Adjustment of biaxial strain in the (001) plane to reach the required maximum zone-centre phonon frequency without LO shift of Ba2TiSnO6 (Fm-3m)

This memo records a search for the biaxial strain in the (001) plane at which Ba2TiSnO6 (Fm-3m) has a maximum zone-centre phonon frequency without LO shift of 692 cm⁻¹, within 3 cm⁻¹, using PBE in VASP. The set of permitted settings is -2, -1, 0, +1 and +2 %. Runs outside this set are not possible.

A first calculation at 0 % returns 715 cm⁻¹. The value is too high, and the direction of change is not yet known. A second run at −1 % gives 735 cm⁻¹.

From a straight line through the two latest results, the target falls at roughly +1.1 %. The closest available setting is +1 %. It yields 702 cm⁻¹. Drawing a straight line through the last two points puts the target near +1.6 %. The run at +2 %, the closest available setting, gives 694 cm⁻¹. This satisfies the tolerance, so no further runs are needed. Total: four runs.